Locating the pressure at which Li2TaNbO6 (R-3) attains a required band gap

The aim here is to find the pressure for which Li2TaNbO6 (R-3) has a band gap of 4.769 eV, to within 0.007 eV. Calculations were carried out with GPAW at the HSE06@PBE level. Prior to these calculations, the geometries were optimised with PBE. Runs are available at 0, 2, 4 and 8 GPa and at no other settings.

A calculation at 0 GPa gives a value of 4.725 eV.

An undershoot at the very first run, which used the outermost setting, leaves a single direction open. Moving one step in that direction, to 2 GPa, gives 4.770 eV. This meets the target within the tolerance, and the search is therefore complete.